# Searching films that contain magnesium for a target maximum atomic spin moment

The task is to find, among 10 films that contain magnesium, a crystal whose maximum atomic spin moment is 3.15 μB within 0.10 μB. Calculations with PBE in VASP treat one candidate after another. For each candidate, the density of states near the Fermi level is already known from previous calculations:

| candidate | crystal structure | film | DOS within 0.2 eV of the Fermi level (states/eV per atom) |
|---|---|---|---|
| MgNiO2(001) | – | 8 Å, Mg at the surface | 0.13 |
| Mg3Ni2O5(0001) | – | 11 Å, Ni at the surface | 0.37 |
| MgCu2O3(010) | Pmmn | 19.0 Å | 0.38 |
| Mg5Ni2O7(110) | – | 10 Å, Ni at the surface | 0.26 |
| Mg7Ni2O9(110) | – | 14 Å, Ni at the surface | 0.20 |
| MgFeB4(11-20) | P6/mmm | 7.5 Å | 0.42 |
| MgMn2Ir(100) | Ama2 | 4.5 Å | 0.95 |
| Mg2MnB6(001) | C2/m | 18.6 Å | 0.28 |
| Mg3Zn2Cu3O8(100) | – | 8 Å, Cu at the surface | 0.37 |
| MgMnGe(100) | P4/nmm | 5.8 Å | 0.69 |

Previous work on films that contain magnesium shows that their densities of states near the Fermi level and maximum atomic spin moments mostly increase together, which guides the selection.

Starting with MgMn2Ir(100), we obtain a maximum atomic spin moment of 3.80 μB.

Too high. The next candidate should have a lower density of states near the Fermi level, so we take MgMnGe(100) (0.69 states/eV per atom). Its result is 3.08 μB.

With a value this close to the target of 3.15 μB, this crystal is the answer, found after two runs.